The task is to find which of 8 crystals with the zinc-blende structure has a volume per atom of 52.01 Å³, within 0.90 Å³. Single-candidate runs with PBE+D3(BJ) in the unnamed code are used.

For all candidates the mean atomic mass is available in advance, as listed below.

```
candidate  mean atomic mass (u)
InAs                       94.9
GaS                        50.9
BiI                       167.9
ZnO                        40.7
InSe                       96.9
MoN                        55.0
BAs                        42.9
HgSe                      139.8
```

Earlier results for crystals with the zinc-blende structure show that those with a higher mean atomic mass mostly have a larger volume per atom. This guides the choice of candidates.

Run 1: InSe, volume per atom 34.40 Å³. Since the result falls short of the target, the search turns to BiI, whose mean atomic mass is higher, at 167.9 u. Its result is 51.38 Å³. This meets the target within the tolerance, and the search among the crystals ends here.